**Searching among crystals that contain aluminium for a wanted band gap**

Among 11 crystals that contain aluminium, I searched for the one whose band gap is 1.1 eV, with a tolerance of 0.2 eV. I calculated the band gap for each candidate in turn using PBE in Quantum ESPRESSO. The table below lists the formation energy of each candidate, taken from earlier calculations.

```
candidate           formation energy (eV/atom)
LaLuAl2O6 (P4/mmm)                       -3.19
Al5P4N (Imm2)                            -0.66
Sc2Al (P6_3/mmc)                         -0.35
YAl3O6 (C2/m)                            -3.03
ZrAlN2 (P-3m1)                           -1.13
ZnAlGa3CdO8 (Cm)                         -1.76
YAlN2 (P-6m2)                            -1.05
Lu2ScAlO6 (R3)                           -3.39
V2AlC (P6_3/mmc)                         -0.57
MgZrAl2O6 (R32)                          -2.93
Zn2Al2GaInO8 (Pm)                        -2.04
```

My choice was guided by a trend in earlier results for crystals that contain aluminium: those with a higher formation energy mostly have a smaller band gap.

1. I began the search with YAlN2 and obtained 0.3 eV.
2. To bring the result up, I went to ZrAlN2, which has a lower formation energy (-1.13 eV/atom). Its result was 0.0 eV.
3. Against my expectation, ZrAlN2 moved the result away from the target. So other things besides the formation energy must play a role, and I carried on. Since the result was below the target, I moved to a lower formation energy and tried ZnAlGa3CdO8 (-1.76 eV/atom), which gave 1.2 eV.

That meets the target of 1.1 eV within the tolerance, so this is the crystal I wanted, found after three runs.